At which strain along [1-100] under uniaxial stress does the volume per atom of HfSeS (R3m) reach 24.33 Å³, within 0.02 Å³? We answer this with PET-MAD-S 1.6 calculations in UPET. Calculations can be done at -1, 0, +1 and +2 % only.

We start at 0 %. The result is 24.46 Å³.

The value so far is too high. Since stretching a crystal usually gives it more volume, the next setting is -1 %. It gives 24.32 Å³.

The target is met within the tolerance, and the search is complete.